For Ge2TeSe (P4/mmm), the pressure is sought at which a mean nearest-neighbour distance of 2.8279 Å is obtained, with a tolerance of 0.0010 Å. All runs were carried out with LDA in CP2K 2026.2. Only the settings 0, 0.5, 1, 1.5 and 2 GPa could be sampled in the runs.

A first run at 0 GPa gives 2.8564 Å.

The last value was found to be too high. This points to the side of 0.5 GPa, because pressure usually brings the atoms closer together, and a value of 2.8489 Å was obtained with that setting.

The last two runs define a straight line that meets the target near 1.90 GPa. The closest setting that can be used is 2 GPa, which gives 2.8281 Å.

The target value, 2.8279 Å, is thus reached within the tolerance, and the search was stopped.